The target is a Young's modulus of 139 GPa, within 10 GPa, among 15 crystals of space group P3m1. Calculations with MACE-MPA-0 in MACE were done for one candidate at a time.

Values of the mean nearest-neighbour distance from earlier calculations are available for all the candidates and are listed in the table.

| candidate | mean nearest-neighbour distance (Å) |
|---|---|
| Al5Ga5P2C6 | 2.05 |
| Hg4TeSe2S | 2.70 |
| Co3CuAg2 | 2.57 |
| InAuSb2 | 2.76 |
| In3As2P | 2.63 |
| Sr3CaMg8 | 3.34 |
| Cr2AlWN4 | 2.05 |
| Zn3Cd3SeS5 | 2.44 |
| Ti4W3MoC4N4 | 2.16 |
| MgHgTeSe | 2.69 |
| Co8Pd3Ir3 | 2.55 |
| Ga3AlN4 | 1.94 |
| TiVMoN3 | 2.10 |
| HfTa2NbGa2Co6 | 2.50 |
| Zr2NbW3N6 | 2.21 |

For crystals of space group P3m1, earlier results suggest that a larger mean nearest-neighbour distance usually goes with a lower Young's modulus. This trend helped to decide which candidate to try next. For the first candidate, Zn3Cd3SeS5, the Young's modulus is 53 GPa. The result falls short of the target, so Ti4W3MoC4N4 was chosen for its smaller mean nearest-neighbour distance (2.16 Å). It gives 202 GPa. A linear estimate based on the last two results suggests a mean nearest-neighbour distance of about 2.28 Å. Of the remaining crystals, Zr2NbW3N6 (2.21 Å) lies nearest to this, and its result is 133 GPa. The result is within the tolerance of the target, which means this is the crystal being looked for. The search took three runs.